## Picking from crystals of space group P4/nmm a crystal with the right degree of spin polarisation near the Fermi level

Here is the search for a degree of spin polarisation near the Fermi level of 41.13 %, within 3.00 %, among 13 crystals of space group P4/nmm. The degree of spin polarisation near the Fermi level was calculated for one candidate at a time, with PBE in FLEUR MaX-R8.1.

For guidance, the table below gives the known mean atomic mass of each candidate.

\begin{tabular}{lr}
\hline
candidate & mean atomic mass (u) \\
\hline
SmZnSi & 81.3 \\
MnGaGe & 65.8 \\
LaCoPO & 61.2 \\
CoCu & 61.2 \\
FeNi & 57.3 \\
MgMnGe & 50.6 \\
PrSbTe & 130.1 \\
CeAsS & 82.4 \\
VMnP & 45.6 \\
NiPt & 126.9 \\
NiPd & 82.6 \\
Mn2As & 61.6 \\
NiCu & 61.1 \\
\hline
\end{tabular}

Earlier results for crystals of space group P4/nmm show that those with a higher mean atomic mass mostly have a higher degree of spin polarisation near the Fermi level, and I used that to guide the choice.

1. The first candidate was Mn2As, with a degree of spin polarisation near the Fermi level of 45.72 %.
2. With the result too high, I turned to FeNi, which has a lower mean atomic mass (57.3 u), and obtained 41.98 %.

This crystal fits the target, so no further candidates needed checking.